**Selection of a crystal by surface energy from films that contain magnesium**

One candidate at a time, LDA calculations in VASP 6.6.1 give the surface energy of 12 films that contain magnesium, until one reaches 0.98 J/m² within 0.09 J/m².

From earlier calculations, the candidates have the following mean nearest-neighbour distances.

| candidate | crystal structure | film | mean nearest-neighbour distance (Å) |
|---|---|---|---|
| Mg3Sn(0001) | P6_3/mmc | 10.3 Å | 3.058 |
| MgTi2O5(001) | Cmcm | 4.9 Å | 1.801 |
| Mg2ZnO3(100) | P2_1/m | 15.3 Å | 2.006 |
| MgZn4S5(11-20) | R3m | 3.8 Å | 2.226 |
| Mg3Zn2O5(100) | C2/m | 8.6 Å | 1.963 |
| MgGeN2(100) | Pna2_1 | 10.9 Å | 1.853 |
| MgZnO2(11-20) | R-3m | 7.4 Å | 2.017 |
| Mg2Ni(101) | I4/mcm | 4.0 Å | 2.428 |
| MgAg(10-10) | R-3m | 6.0 Å | 2.740 |
| MgO(110) | zinc blende | 8.0 Å | 1.909 |
| Mg2Ge(110) | antifluorite | 6.7 Å | 2.703 |
| MgSiO3(001) | Pnma | 7.1 Å | 1.798 |

In films that contain magnesium, earlier results link a larger mean nearest-neighbour distance mostly to a lower surface energy. This trend guides which candidate comes next.

The first candidate is MgZnO2(11-20), with a surface energy of 2.12 J/m².

Too high, so we move to a larger mean nearest-neighbour distance: Mg2Ge(110), with 2.703 Å, gives 0.96 J/m².

This crystal satisfies the target within tolerance and is the one sought.